## Which biaxial strain in the (001) plane gives YScV2O8 (I-4) the wanted in-plane stress

Using LDA in CP2K, I searched for the biaxial strain in the (001) plane at which YScV2O8 (I-4) has an in-plane stress of -5.304 GPa, to within 0.500 GPa. The available runs cover -1.5, -0.75, +0.75 and +1.5 % and nothing in between.

My first calculation is at -0.75 %. It gives -2.580 GPa. At this point the value was too high, and it is known that more stretching needs more tensile stress. Following that, I tried -1.5 %, which gave -5.307 GPa.

This result meets the target within the tolerance, and two runs were enough. By interpolation between runs, the value would be exactly -5.304 GPa at about -1.499 %.